The task is to find the biaxial strain in the (001) plane at which the density of In4As3P (Pmm2) reaches 5.10 g/cm³, within 0.01 g/cm³. PBE calculations in VASP provide the answer. We can run calculations only at 0, +1.2, +2.4 and +3.6 %.

At 0 %, the first run yields 5.15 g/cm³.

The current result is too high, and stretching a crystal usually lowers its density. The search therefore tries +1.2 % next and obtains 5.10 g/cm³. This lies within the tolerance around the target of 5.10 g/cm³, so the search stops after two runs.